Calculations with PBE in VASP were used to find which of 10 selenium-doped crystals has a substitution energy of 4.4 eV, within 0.2 eV. We calculated one candidate at a time. The table below lists the change in volume per atom of each candidate, taken from earlier calculations.

| candidate | crystal structure | defect | change in volume (%) |
|---|---|---|---|
| Si3N4 | P31c | Se-doped, cell of 28 atoms | 5.3 |
| InP | zinc blende | Se-doped, cell of 32 atoms | 2.1 |
| Zr2Rh2BiSb | R3m | Se-doped, cell of 24 atoms | -1.2 |
| BaSrCl2F2 | Imma | Se-doped, cell of 24 atoms | 1.5 |
| CdHgS2 | P3m1 | Se-doped, cell of 36 atoms | 0.7 |
| ZrNbN2 | P-3m1 | Se-doped, cell of 32 atoms | 4.4 |
| CaS | zinc blende | Se-doped, cell of 32 atoms | 0.8 |
| Cd3HgTe4 | R3m | Se-doped, cell of 32 atoms | -1.2 |
| Al2Ga3As2P3 | Cm | Se-doped, cell of 30 atoms | 0.4 |
| AlGaPN | Pmm2 | Se-doped, cell of 32 atoms | 1.0 |

The search is guided by a trend seen in earlier results for selenium-doped crystals. In these, a larger change in volume per atom is mostly accompanied by a higher substitution energy. We started with Se-doped Si3N4, which gave 6.5 eV. To lower the result, the next candidate needed a smaller change in volume per atom. Se-doped ZrNbN2, with 4.4 %, gave 4.3 eV. It is therefore the crystal that was looked for. The search required two runs.